Task: set the thickness of a film with (010) faces so that the work function of PtIrSi2 (P2_1/m) is 4.814 eV, within 0.006 eV. Method: PBE. Program: Quantum ESPRESSO. Runs are possible only at 3.6, 5.4, 7.2 and 8.9 Å.

At 3.6 Å, the first run gives 4.715 eV. The value from the first run is too low. That run used an extreme setting, so only one direction is left. We take 5.4 Å next. The result is 4.813 eV. This is within the tolerance. The search ends.